Calculations with PBEsol in Quantum ESPRESSO 7.5 were made to find at which biaxial strain in the (001) plane the volume per atom of Al2Cu (antifluorite) would come to 15.070 Å³, with a tolerance of 0.030 Å³. Calculations could be performed at -3, -2, -1 and 0 %, and at these settings alone.

The value obtained in the first run, at 0 %, was 15.611 Å³. Because stretching a crystal usually gives it more volume, and the value up to this point was too high, -1 % was taken as the next setting. It yielded 15.414 Å³. A straight line through the two most recent runs met the target at roughly -2.7 %. Since -3 % was the nearest available setting, it was taken next. It gave 15.069 Å³. The result was therefore close enough to the target of 15.070 Å³, and no further runs were made.